## Finding the share of Sb replaced by Bi that gives Mg3Sb2 (P-3m1) a target mean nearest-neighbour distance

The mean nearest-neighbour distance of Mg3Sb2 (P-3m1) should come to 2.894 Å, within 0.004 Å. Runs with PBEsol in Quantum ESPRESSO search for the share of Sb replaced by Bi that gives it. The only available settings are 0, 25, 50, 75 and 100 %.

Starting at 100 % gives 2.955 Å. Because the first run already sits at the end of the available range and its result is too high, the search continues on the one remaining side with 75 %, which yields 2.918 Å. From the last two runs, a straight line points to about 59 %. Running at the nearest setting, 50 %, gives 2.895 Å. The target, 2.894 Å, is reached within tolerance, so the search ends here after three runs.